# A crystal with a set effective hole mass, chosen from crystals that contain gallium

The effective hole mass of 9 crystals that contain gallium is calculated one by one with PBEsol in VASP 6.6.1 until one comes within 0.05 mₑ of 1.59 mₑ.

Earlier calculations provide the band gap for every candidate, as listed in the table.

\begin{tabular}{lr}
\hline
candidate & band gap (eV) \\
\hline
Cs2Ga2Br3Cl3 (Fmm2) & 0.8 \\
YAlGa2N4 (C2/m) & 1.5 \\
Al3Ga2InP6 (Pm) & 1.4 \\
Sc2GaInB2N6 (C2) & 1.6 \\
YGa7P8 (P3m1) & 0.8 \\
Y2ScGaN4 (P2/m) & 0.4 \\
YZnGaO4 (R3m) & 2.3 \\
GaIn4BP6 (Cm) & 0.4 \\
YSc4Ga2N7 (Cm) & 0.5 \\
\hline
\end{tabular}

Earlier results for crystals that contain gallium show that those with a larger band gap mostly have a larger effective hole mass. This guides the choice of the next candidate. The first candidate is YSc4Ga2N7, and its effective hole mass comes out as 0.66 mₑ. The result is too low. Turning to a larger band gap, the next candidate is YAlGa2N4 (1.5 eV), which gives 0.60 mₑ. The rule of thumb does not hold for YAlGa2N4, whose result moved away from the target. Other factors besides the band gap play a part, and the search goes on. With the value too low, a candidate with a larger band gap follows. YZnGaO4, whose band gap is 2.3 eV, gives 1.61 mₑ. This matches the target of 1.59 mₑ, so the search stops with this crystal.